Biaxial strain in the (001) plane as a handle on the volume per atom of Sb2O3 (Fd-3m)

The question is at which biaxial strain in the (001) plane the volume per atom of Sb2O3 (Fd-3m) reaches 16.99 Å³, within 0.02 Å³. I answered it with rev-vdW-DF2 calculations in VASP 6.6.1. For reference, the setup only allows runs at -0.5, 0, +0.5 and +1 %.

I started at 0 % and got 17.10 Å³. As the value is too high and stretching a crystal usually gives it more volume, the search shifts to -0.5 %. That run gave 16.98 Å³. Good enough, as it's inside the tolerance, and the search ends there.